# Searching crystals with the half-Heusler structure for a wanted elastic constant C44

Which of these 12 crystals with the half-Heusler structure has an elastic constant C44 of 68.3 GPa, within 2.0 GPa? We calculate the elastic constant C44 for one candidate at a time, using PBEsol in VASP. Earlier calculations give us the mean nearest-neighbour distance of every candidate, listed here:

<table>
<tr><th>candidate</th><th>mean nearest-neighbour distance (Å)</th></tr>
<tr><td>LiGaC</td><td>2.1359</td></tr>
<tr><td>HfNF</td><td>2.2092</td></tr>
<tr><td>TiFeTe</td><td>2.5145</td></tr>
<tr><td>ZrPtSi</td><td>2.6291</td></tr>
<tr><td>DyPtBi</td><td>2.8858</td></tr>
<tr><td>MgAuSn</td><td>2.7782</td></tr>
<tr><td>ScCuSn</td><td>2.6632</td></tr>
<tr><td>TiRhAs</td><td>2.5221</td></tr>
<tr><td>BaMgGe</td><td>3.1418</td></tr>
<tr><td>InTlPt</td><td>2.8077</td></tr>
<tr><td>TiFeSb</td><td>2.5426</td></tr>
<tr><td>ScNiBi</td><td>2.6702</td></tr>
</table>

For crystals with the half-Heusler structure, a larger mean nearest-neighbour distance mostly goes with a lower elastic constant C44, as earlier results show. That helps us decide which candidate to try.

We begin with MgAuSn, and the result is 35.0 GPa.

We are below the target, which points to a smaller mean nearest-neighbour distance. The next candidate is TiFeTe, with a mean nearest-neighbour distance of 2.5145 Å, and it gives 68.4 GPa.

We have found our crystal, so the search is finished.